Biaxial strain in the (010) plane as a control on the density of MgWO4 (P2/c)

This search looks for the biaxial strain in the (010) plane that brings the density of MgWO4 (P2/c) to 6.96 g/cm³ within 0.01 g/cm³. All runs use r2SCAN in VASP. Runs are possible at -3, -2, -1 and 0 % only, so the answer has to be one of these settings.

The first run, at -2 %, gives 7.04 g/cm³. So far the result is too high, and because stretching a crystal usually lowers its density, the search moves to -1 %. There the calculation gives 6.96 g/cm³. Here the target of 6.96 g/cm³ is met within the tolerance, after two runs in total.